We search 9 crystals with the zinc-blende structure that contain tellurium for a crystal with a volume per atom of 44.16 Å³, accepting deviations up to 0.70 Å³. Each candidate is calculated separately with PBEsol in GPAW. The following table lists the mean atomic mass of each candidate, which is already known.

| candidate | mean atomic mass (u) |
|---|---|
| GeTe | 100.11 |
| ZnTe | 96.49 |
| FeTe | 91.72 |
| MgTe | 75.95 |
| ScTe | 86.28 |
| PbTe | 167.40 |
| CeTe | 133.86 |
| CdTe | 120.00 |
| ZrTe | 109.41 |

The choice of candidate follows a trend seen in earlier results for crystals with the zinc-blende structure that contain tellurium: where the mean atomic mass is higher, the volume per atom is mostly larger as well.

As the first candidate we take ScTe. Its volume per atom comes out at 33.46 Å³. This is too low, so the next candidate should have a higher mean atomic mass. We choose CeTe, whose mean atomic mass is 133.86 u, and obtain 44.44 Å³. This lies within the tolerance around the target of 44.16 Å³, so this crystal is the one sought, found after two runs.